For AlIn3O6 (R3), we look for the biaxial strain in the (0001) plane that brings the in-plane stress to -2.87 GPa, allowing a tolerance of 0.60 GPa. Each run is a PBE calculation in VASP 6.6.1. Only the following settings can be computed: -1.6, -0.8, +0.8 and +1.6 %.

We start with +1.6 % and obtain 5.40 GPa. We know that more stretching needs more tensile stress. With the current value too high, this points to -0.8 % as the next setting, and the run there gives -2.88 GPa. Since this falls within the tolerance, the search ends after two runs.